## A search among crystals of four elements for a given band gap

To find a crystal among 13 crystals of four elements whose band gap equals 0.4 eV within 0.1 eV, we calculated the band gap candidate by candidate using revTPSS in VASP 6.6.1.

The candidates and their formation energy, taken from earlier calculations, are summarised in the following table.

| candidate | structure | formation energy (eV/atom) |
|---|---|---|
| TiSi2SnO8 | Pmmm | −2.36 |
| Zn2Hg2SnS5 | Imm2 | −0.34 |
| Ba2TaAlO6 | P4/mmm | −3.02 |
| Zn2Hg2PbS5 | Imm2 | −0.36 |
| In4SbAsP2 | Pmm2 | −0.10 |
| GaIn2Sb2P | I-4m2 | −0.06 |
| Ba2ZrSnO6 | Fm-3m | −2.86 |
| HfSiSn2O8 | Cmmm | −2.32 |
| HfTiCN | P3m1 | −1.25 |
| TaWSi2C4 | P3m1 | 0.10 |
| Ti2TaVSi4 | Pmmm | −0.52 |
| ZnCdSnO3 | Pmm2 | −1.08 |
| Ba2CaMoO6 | Fm-3m | −2.72 |

Since earlier results for crystals of four elements show that a smaller band gap is mostly found where the formation energy is higher, the search was directed accordingly. For the first candidate, Ba2CaMoO6, we obtain a band gap of 2.1 eV. This is above the target, so we turned to a crystal with a higher formation energy, namely ZnCdSnO3 (−1.08 eV/atom), which gives 0.4 eV. Its value matches the target of 0.4 eV within the tolerance, so this is the crystal that was sought.